### Screening crystals of space group C2/m for a target Fermi velocity

The search covers 8 crystals of space group C2/m and stops at one whose Fermi velocity is 11.8 ×10⁵ m/s, within 0.1 ×10⁵ m/s. Calculations use PBEsol in GPAW, one candidate per run. The crystal structures were relaxed beforehand with a different method, PBE. The table below gives the known mean atomic mass for every candidate.

```
candidate,mean atomic mass (u)
InAg,111.34
CuInS2,60.62
Ti2SiGe,49.11
InCuTe2,108.39
InCuSe2,84.08
NiPd,82.56
LiNiO2,24.41
FeNi,57.27
```

Earlier results for crystals of space group C2/m show that those with a higher mean atomic mass mostly have a higher Fermi velocity. The search uses this to choose the next candidate.

For CuInS2, the first candidate, the result is 4.0 ×10⁵ m/s. Too low. The next candidate, InAg, has a higher mean atomic mass of 111.34 u and gives 11.8 ×10⁵ m/s. This crystal meets the target of 11.8 ×10⁵ m/s, found after two runs.